For H4SeCN2 (P2_12_12), the effective electron mass depends on the pressure. This search finds the pressure that gives an effective electron mass of 1.262 mₑ, within 0.002 mₑ. The calculations are done with N12 in VASP. The structures used here come from a prior relaxation with HSE06+D3. Runs are possible only at the following settings: 0, 1, 2 and 3 GPa.

A first calculation is made at 0 GPa. It returns 1.403 mₑ.
An extreme setting was used first. Its result is too high. This leaves the settings on one side only. The workflow selects 2 GPa from them and obtains 1.268 mₑ.
The direction was right, but the step was too small. A run at 3 GPa, further along, follows. The result is 1.263 mₑ.
This meets the tolerance. The workflow ends the search.

The table below lists all runs described above, in the order in which they were made.

| pressure (GPa) | electron mass (mₑ) |
|---|---|
| 0 | 1.403 |
| 2 | 1.268 |
| 3 | 1.263 |